The task is to find the pressure at which Cu5Au5Sn2 (P2) has a lattice parameter a of 5.341 Å, to within 0.005 Å. The calculations use PBEsol in the unnamed plane-wave code. For this question, results exist at 0, 2.5, 5, 7.5 and 10 GPa only.

The search starts at 0 GPa, and the value there is 5.366 Å. Because pressure usually shortens the lattice parameters, a result that is too high tells us which side to search on. The next run uses 2.5 GPa and gives 5.340 Å. That result is close enough to the target of 5.341 Å, and no further runs are needed. Between the calculated points, an interpolation places exactly 5.341 Å at roughly 2.40 GPa.